### Selecting from crystals that contain zirconium by longitudinal speed of sound

The aim is to find, among 10 crystals that contain zirconium, a crystal whose longitudinal speed of sound is 4.269 km/s to within 0.100 km/s. Candidates are calculated one after another using PET-OMat-S in UPET. Values of the mean nearest-neighbour distance, known from earlier calculations, are listed for all candidates below.

| candidate | structure | mean nearest-neighbour distance (Å) |
|---|---|---|
| Li4ZrTi3 | I4mm | 2.861 |
| K2ZrWO6 | P4/mmm | 2.152 |
| ZrHfN2 | Fdd2 | 2.270 |
| ZrSiC2 | P3m1 | 2.001 |
| ZrHfNbN3 | Imm2 | 2.235 |
| SrZrBi2 | R-3m | 3.123 |
| ZrTa3C4 | C2/m | 2.244 |
| Zr2CrB2 | P4/mbm | 2.242 |
| Zr2TiPtSi4 | Pm | 2.540 |
| ZrHf2CN2 | I4/mmm | 2.279 |

Earlier results for crystals that contain zirconium show that those with a larger mean nearest-neighbour distance mostly have a lower longitudinal speed of sound. This relation guides the choice of the next candidate.

1. The first result, for ZrTa3C4, is 6.613 km/s.
2. The value lies above the target. Moving to a larger mean nearest-neighbour distance, the next choice is Li4ZrTi3 (mean nearest-neighbour distance: 2.861 Å), with the result 4.302 km/s.

Since the value is sufficiently close to the target of 4.269 km/s, this is the crystal that was being looked for. The search required two runs.